**Identifying, among crystals of space group Imm2 that contain nitrogen, a crystal with a specified density**

The aim here is to identify, among 9 crystals of space group Imm2 that contain nitrogen, a crystal whose density equals 6.60 g/cm³ within 0.30 g/cm³. Candidates are calculated one after another with PBE in the unnamed code. For each candidate, the mean atomic mass is already available and is listed below.

\begin{tabular}{lr}
\hline
candidate & mean atomic mass (u) \\
\hline
ZrNb2V2N5 & 44.9 \\
ZrHfNbN3 & 67.4 \\
TaNb2CN2 & 67.8 \\
Hf2TiCN2 & 74.1 \\
Zr3Si3N8 & 33.6 \\
Ti3MoN2 & 44.6 \\
ZrHf3N4 & 85.3 \\
TaWN2 & 98.2 \\
AlIn3P2N2 & 57.7 \\
\hline
\end{tabular}

For crystals of space group Imm2 that contain nitrogen, earlier results suggest that a higher mean atomic mass usually accompanies a higher density, and the candidates are chosen with this in mind. For ZrHfNbN3, the first candidate, the calculation yields 9.67 g/cm³. This result is too high, so a crystal with a lower mean atomic mass is taken next: ZrNb2V2N5, with a mean atomic mass of 44.9 u. It gives 7.19 g/cm³. A linear estimate from the last two results suggests a mean atomic mass of roughly 39.5 u. Among the candidates left, Ti3MoN2 (44.6 u) is nearest, and its calculation yields 5.89 g/cm³. On the basis of the results obtained so far and the criterion that guided the search, the desired crystal would be expected to have a mean atomic mass between 44.6 u and 44.9 u. None of the remaining candidates falls within this interval, and the search therefore ends without a match. The closest result was that of ZrNb2V2N5, at 7.19 g/cm³.